The task was to find which of 14 films with (010) faces that contain germanium has a work function of 4.68 eV, within 0.03 eV. The work function was calculated for one candidate at a time with PBEsol in Quantum ESPRESSO. Values of mean nearest-neighbour distance for all candidates, taken from previous calculations, were as follows.

| candidate | crystal structure | film | mean nearest-neighbour distance (Å) |
|---|---|---|---|
| NiGe(010) | Pnma | 3.5 Å | 2.356 |
| Ni2Ge(010) | Pnma | 5.7 Å | 2.357 |
| HfTiGe2(010) | Amm2 | 5.7 Å | 2.656 |
| Ti2Pt2Si3Ge(010) | – | 11 Å, Ge at the surface | 2.510 |
| TiGe2(010) | – | 11 Å, Ge at the surface | 2.594 |
| Ti2Ir2Si3Ge(010) | – | 9 Å, Ge at the surface | 2.400 |
| NiPdGe2(010) | Pmc2_1 | 18.0 Å | 2.396 |
| Ni2SiGe(010) | Pmc2_1 | 5.7 Å | 2.260 |
| ZrTiSiGe(010) | P2_1/m | 3.7 Å | 2.551 |
| Pt2Ge3Pb(010) | – | 12 Å, Pb at the surface | 2.525 |
| PdPtGe2(010) | Pmc2_1 | 18.4 Å | 2.470 |
| Pd2SiGe(010) | P2_1/m | 3.5 Å | 2.392 |
| Pt2SiGe(010) | Pmc2_1 | 18.1 Å | 2.415 |
| IrGe(010) | Pnma | 7.1 Å | 2.414 |

The candidates were ordered using a trend found in earlier results for films with (010) faces that contain germanium: those with a larger mean nearest-neighbour distance mostly had a smaller work function. The initial candidate, Pt2Ge3Pb(010), yielded a work function of 4.13 eV. Too low. The next candidate, NiGe(010), had a smaller mean nearest-neighbour distance (2.356 Å) and gave 4.92 eV. With the result too high, the search moved to a larger mean nearest-neighbour distance: Pt2SiGe(010) (2.415 Å), which gave 4.70 eV. This crystal satisfied the criterion, and the search was closed.